# Net spin moment per atom across crystals of space group P4/mmm that contain platinum: looking for a match to the target

The goal here is to find, among 10 crystals of space group P4/mmm that contain platinum, one with a net spin moment per atom of 0.549 μB, within 0.060 μB. Candidates were calculated one after another with WC in SIESTA. Structures were relaxed with PBEsol first, and the properties were then calculated on those fixed structures with a different method. For reference, here is the density of states near the Fermi level of every candidate, taken from previous calculations.

| candidate | DOS within 0.2 eV of the Fermi level (states/eV per atom) |
|---|---|
| MnFe3Pt2 | 0.67 |
| Ni6PdPt | 1.56 |
| NiPt | 1.48 |
| MnCo3Pt2 | 1.13 |
| MnNi6Pt | 1.49 |
| CoNi6Pt | 1.42 |
| MnNi3Pt2 | 1.22 |
| Fe3Co2Pt | 0.68 |
| Fe2Ni3Pt | 1.02 |
| FeNi6Pt | 1.20 |

Earlier results for crystals of space group P4/mmm that contain platinum show that those with a higher density of states near the Fermi level mostly have a smaller net spin moment per atom. This guides the choice of the next candidate.

The search begins with FeNi6Pt, which gives 0.867 μB. Above the target, so the search turns to a higher density of states near the Fermi level. For CoNi6Pt, with a density of states near the Fermi level of 1.42 states/eV per atom, the result is 0.749 μB. That is too high, so a crystal with a higher density of states near the Fermi level comes next: Ni6PdPt, with a density of states near the Fermi level of 1.56 states/eV per atom. It gives 0.604 μB. This crystal meets the target of 0.549 μB and is the one we wanted. The search took three runs.